At which biaxial strain in the (10-10) plane does the mean nearest-neighbour distance of Al3CuIr (P3m1) reach 2.4423 Å, within 0.0050 Å? This question is answered by calculations with PET-MAD-S 1.6 in UPET 0.3.1. Calculations can be carried out only at the following settings: -3.6, -2.4, -1.2 and 0 %.

The first run, at 0 %, gives 2.4805 Å.
The value obtained so far is too high. Since stretching a crystal usually moves its atoms apart, the next run uses −1.2 %, which gives 2.4579 Å.
From the last two runs, a linear estimate gives about −2.0 %. The next run is made at −2.4 %, the setting closest to it, with the result 2.4313 Å.
The settings −2.4 % and −1.2 % are neighbours, and the target of 2.4423 Å lies between their results, but neither result is within the tolerance. The closer of the two is −2.4 %, with 2.4313 Å. A straight line between the two results reaches the target at about −1.9 %.